Among 11 crystals that contain antimony, we seek a crystal whose mean nearest-neighbour distance equals 2.8979 Å to within 0.0300 Å. Candidates are calculated one after the other with PET-MAD-S 1.6, using UPET 0.3.1.

For all candidates the mean atomic mass is available in advance. It is listed below.

\begin{tabular}{lrr}
\hline
candidate & structure & mean atomic mass (u) \\
\hline
LiSbS2 & R-3m & 48.2 \\
Bi2Sb2Te5Se & Pm & 137.8 \\
AgSbS3 & C2/m & 65.2 \\
Cu3SbS4 & I-43m & 55.1 \\
TiNbSbO6 & P-1 & 39.8 \\
Cd2SbI & P4/mmm & 118.4 \\
Bi3Sb5 & Cm & 154.5 \\
ZnAu2Sb2 & I4/mmm & 140.6 \\
Ag3Sb & Pmm2 & 111.3 \\
InSbS2O2 & Cmmm & 55.4 \\
CaCuSb & P6\_3/mmc & 75.1 \\
\hline
\end{tabular}

The selection relies on a trend found earlier for crystals that contain antimony: a higher mean atomic mass mostly accompanies a larger mean nearest-neighbour distance.

Starting with Bi2Sb2Te5Se, one obtains 3.0050 Å. Since the value is too high, the search moves to a lower mean atomic mass and takes Cd2SbI (118.4 u), which yields 3.0646 Å. The result for Cd2SbI moved away from the target, contrary to the rule of thumb, so the mean atomic mass alone does not determine the outcome. The search continues. Being above the target, the result points to a crystal with a lower mean atomic mass. For Ag3Sb, with 111.3 u, the calculation gives 2.9153 Å. Since this crystal matches the target of 2.8979 Å, the search concludes with it.